This entry tracks the search for the strain along [001] under uniaxial stress that brings the minimum direct gap of ZrHfTi2O8 (Pmm2) to 2.260 eV, within 0.007 eV, using PBEsol calculations in the unnamed plane-wave code. The available runs cover 0, +1.2, +2.4 and +3.6 %, and nothing in between or beyond.

Starting at +2.4 %, we get 2.280 eV.

That is too high, and one run doesn't show which way to go, so a second run follows at +1.2 %. It gives 2.247 eV. Neither +1.2 % nor +2.4 % gives a result within the tolerance, although the target of 2.260 eV lies between them and no setting sits in between. The best available is +1.2 %, which gives 2.247 eV. Drawing a straight line between the two results, the target would be reached at roughly +1.7 %.